The aim is to find the pressure at which AlInAs2 (P-4m2) has a minimum direct gap of 0.61 eV within 0.01 eV, using LDA calculations in GPAW 26.7.0. The geometries come from a prior relaxation with PBEsol. Runs are available only at 0, 0.5, 1 and 2 GPa.

Run 1 at 0 GPa: 0.51 eV. With the first run at an end of the range and its result too low, the remaining candidates lie on one side. 1 GPa is run next and gives 0.61 eV. The result matches the target of 0.61 eV within the tolerance, so the search stops after two runs.